## Solution: choosing one of the crystals of space group F-43m by its longitudinal speed of sound

The task is to pick from 9 crystals of space group F-43m one whose longitudinal speed of sound is 5.4 km/s, to within 0.2 km/s. I run MACE-MPA-0 calculations in MACE for one candidate after another. The table below shows the mean nearest-neighbour distance for every candidate, taken from earlier calculations.

| candidate | mean nearest-neighbour distance (Å) |
|---|---|
| MgTi4CdO8 | 2.041 |
| Sc4ZnCdO8 | 2.097 |
| Si8Ge7C | 2.278 |
| Ni4CuAgTe8 | 2.596 |
| ZnIn4CuO8 | 2.098 |
| SiGeO4 | 1.636 |
| SiSn6O8 | 1.961 |
| ZnAl5O8 | 1.893 |
| MgSc4ZnO8 | 2.070 |

Among crystals of space group F-43m, a larger mean nearest-neighbour distance has mostly gone with a lower longitudinal speed of sound in earlier results, and this guides my choice. First I calculate Sc4ZnCdO8: 7.0 km/s. Too high. I move to a larger mean nearest-neighbour distance and choose ZnIn4CuO8 (2.098 Å), which gives 5.4 km/s. This crystal is the answer, and I need no further candidates.